The question is at which pressure the change in volume per atom of Zn4TeS3 (Cm) reaches -8.10 %, within 0.30 %. Calculations with Stillinger-Weber in LAMMPS are used to answer it. Runs can be carried out at 2, 4, 6 and 8 GPa, and at no other setting.

The initial run is made at 4 GPa and gives -4.37 %.

The target lies below this value. A second run at 2 GPa is needed to see which way the value moves. It returns -2.30 %.

A straight line through the last two runs reaches the target at about 7.6 GPa. The nearest available setting is 8 GPa, which gives -8.06 %.

The target of -8.10 % is thus met within the tolerance. The search ends after three runs.